Search over biaxial strain in the (0001) plane for the target strain normal to the plane of NbGeC2 (P3m1)

At which biaxial strain in the (0001) plane does the strain normal to the plane of NbGeC2 (P3m1) reach 0.7 %, within 0.1 %? We answer this with MACE-MPA-0 calculations in MACE. For this question, the workflow performs runs at -2, -1, +1 and +2 % and at no intermediate setting.

A first run at +2 % returns -1.4 %. Because a crystal that is stretched in a plane usually gets thinner across it, a result that is too low points to -1 % as the next setting. That run gives 0.7 %. This value falls within the tolerance, and the search concludes.